The aim is to find the biaxial strain in its plane for which Sn2CO2 (single layer) has an electron affinity of 5.915 eV, to within 0.005 eV. Calculations with r2SCAN, carried out in VASP, serve this purpose. Results can be obtained at 0, +1.5, +3 and +6 %, and at no other settings.

The starting point is 0 %, which gives 5.970 eV.
The search began at the edge of the range of settings, where the computed value proved too high. All remaining candidates lie on a single side, and among them +3 % is examined next, with a result of 5.917 eV.
The target is thereby reached within the tolerance, and the search closes after two runs.